The aim is to find the share of P replaced by N at which GaP (zinc blende) has a volume per atom of 13.26 Å³, to within 0.40 Å³. Calculations were carried out with PET-MAD-S 1.6 in UPET. Runs can be carried out at 0, 25, 50, 75 and 100 % and at no other settings.

At 100 %, the initial calculation yields 11.37 Å³. With the first run at the outermost setting and its value too low, only settings on the opposite side are left to consider. The next run, at 75 %, gives 13.38 Å³. This value meets the target within the tolerance, and the search is therefore complete.